# Adjusting pressure to reach a specified density in Co4Si3Ge (R3)

At which pressure does the density of Co4Si3Ge (R3) reach 7.853 g/cm³, within 0.040 g/cm³? Calculations with r2SCAN in VASP are used to find it. Only the settings 0, 4, 8 and 16 GPa are available for runs.

At 0 GPa, the result is 7.479 g/cm³.

The search moves to 8 GPa, because the value is too low and pressure raises the density. At 8 GPa the result is 7.722 g/cm³.

From the last two runs, a linear estimate gives roughly 12.3 GPa. The closest setting that can be used is 16 GPa. It yields 7.940 g/cm³.

Between the neighbouring settings 8 GPa and 16 GPa the result passes through 7.853 g/cm³, yet neither is within tolerance. The nearer of the two is 16 GPa, giving 7.940 g/cm³. The linear estimate for the target is about 12.8 GPa.